At which pressure does the lattice parameter a of Nb (bcc) reach 3.2895 Å, within 0.0050 Å? We answer this with PET-OMat-S calculations in UPET 0.3.1. Keep in mind that runs can be done at 0, 5, 10, 15 and 20 GPa and nowhere in between.

Start with 15 GPa: the result is 3.2368 Å.

The value is too low. Since pressure usually shortens the lattice parameters, the next setting to try is 5 GPa, which gives 3.2888 Å.

This meets the target within the tolerance, and the search ends.